## Picking one of the crystals that contain selenium by its volume per atom

The question was which of 15 crystals that contain selenium had a volume per atom of 25.7 Å³, within 0.2 Å³. I calculated the volume per atom for one candidate at a time with Stillinger-Weber in LAMMPS 22 Jul 2025. Here is the mean atomic mass for each candidate, which was known beforehand.

| candidate | mean atomic mass (u) |
|---|---|
| Hg3Se2S (I-4m2) | 132 |
| Hg5TeSe2S2 (R3m) | 135 |
| Zn2TeSe (R3m) | 84 |
| ZnHgTeSe (R3m) | 118 |
| Hg4TeSe3 (Pmm2) | 146 |
| Zn3HgTe2SeS (P3m1) | 95 |
| ZnCdSe2 (Pmc2_1) | 84 |
| Zn5Te2Se2S (R3m) | 77 |
| Cd6TeSe3S2 (P2) | 92 |
| Zn4CdSeS4 (Cm) | 58 |
| Zn6Te4SeS (C222) | 84 |
| Zn6TeSeS4 (P3m1) | 61 |
| ZnHg2Se3 (P3m1) | 117 |
| Zn4Te2SeS (P3m1) | 78 |
| Cd5HgSe3S3 (Cm) | 91 |

In earlier results for crystals that contain selenium, the volume per atom was mostly larger when the mean atomic mass was higher, which I used to pick the next candidate.

My first pick was ZnHg2Se3, with a result of 26.2 Å³. Too high, so I moved to a lower mean atomic mass and tried Cd6TeSe3S2, whose mean atomic mass is 92 u. The result was 26.6 Å³. The step to Cd6TeSe3S2 led away from the target, against expectation, so the mean atomic mass did not tell the whole story. The search continued. Since the value was too high, I went for Zn4Te2SeS, with a lower mean atomic mass of 78 u. It came out at 24.9 Å³. That was too low, so I took a crystal with a higher mean atomic mass next: Cd5HgSe3S3, with a mean atomic mass of 91 u. It gave 26.3 Å³. The result was above the target, so the next candidate needed a lower mean atomic mass. I chose Zn2TeSe (84 u), which gave 25.6 Å³. That matched the target of 25.7 Å³ within the tolerance, which made this crystal the answer.